For 12 crystals of four elements, the question is which one has a band gap of 8.92 eV within 0.20 eV. Runs use mBJ with VASP, one crystal at a time. Structures used here come from an earlier relaxation with PBEsol. Candidates listed with their known mean atomic mass:

```
candidate    structure  mean atomic mass (u)
Mg2Zn3HgO6          C2                  45.1
HfSi2GeO8         C2/m                  36.3
MgZn3Hg2Se6         Cm                  91.3
KLaTi2O6          Amm2                  37.0
K2GaInSe4        I-42m                  72.3
TiMn2SnO6           R3                  37.2
ZrHf2Si3O12         P1                  40.2
Ti4Zn3SnO12       Im-3                  34.9
ZrTiZn2O6           R3                  36.6
MgZn2TeSe2        P3m1                  73.4
ZnCdC2O6           R-3                  29.8
KHClF             Ima2                  23.6
```

Among crystals of four elements, a higher mean atomic mass has mostly gone with a smaller band gap in earlier results. The choice of the next candidate relies on this, within crystals of four elements only.

Starting with MgZn3Hg2Se6, the calculated band gap is 1.48 eV. Too low: the search moves to a lower mean atomic mass, choosing KHClF (23.6 u). The result is 9.00 eV. With this result the crystal meets the target of 8.92 eV, after two runs in all.